The question is which of 16 crystals of four elements has an effective electron mass of 0.351 mₑ, within 0.010 mₑ. I calculate the effective electron mass with LDA in SIESTA 5.4.2, one candidate at a time. Structural relaxation was done separately, with HSE06, before the calculations reported here.

The table below lists the band gap of each candidate from earlier calculations.

```json
[
  {"candidate": "CuAgSb2S4", "structure": "Pmn2_1", "band gap (eV)": 0.8},
  {"candidate": "Mg2AlAgS4", "structure": "Ama2", "band gap (eV)": 1.4},
  {"candidate": "Cu4SiGeS6", "structure": "P1", "band gap (eV)": 0.8},
  {"candidate": "MgSnSbP", "structure": "I2_12_12_1", "band gap (eV)": 0.4},
  {"candidate": "KMg4As2P", "structure": "P4/mmm", "band gap (eV)": 1.2},
  {"candidate": "AlCdAgTe3", "structure": "Cm", "band gap (eV)": 0.3},
  {"candidate": "Li2AlGaSe4", "structure": "I-4", "band gap (eV)": 2.5},
  {"candidate": "RbGaSbH", "structure": "P3m1", "band gap (eV)": 0.5},
  {"candidate": "AlHgNO", "structure": "Pmma", "band gap (eV)": 2.2},
  {"candidate": "CuAg3Sb4S8", "structure": "Pm", "band gap (eV)": 0.9},
  {"candidate": "AlCdNO", "structure": "Pmc2_1", "band gap (eV)": 0.8},
  {"candidate": "Cu3AgSb4S8", "structure": "Pm", "band gap (eV)": 0.8},
  {"candidate": "MgAlNO", "structure": "Pmc2_1", "band gap (eV)": 2.9},
  {"candidate": "Zn2Cd2SeS3", "structure": "R3m", "band gap (eV)": 1.1},
  {"candidate": "AlGaCu2Se4", "structure": "I-4", "band gap (eV)": 0.6},
  {"candidate": "MgSnAsP", "structure": "I2_12_12_1", "band gap (eV)": 0.8}
]
```

Earlier results for crystals of four elements show that those with a larger band gap mostly have a larger effective electron mass. I used this to guide the choice.

1. I began with CuAgSb2S4. Its effective electron mass comes out as 0.338 mₑ.
2. Below the target, so next comes CuAg3Sb4S8, whose band gap is larger at 0.9 eV. It gives 0.353 mₑ.

This is the crystal I was looking for, so the search ends here.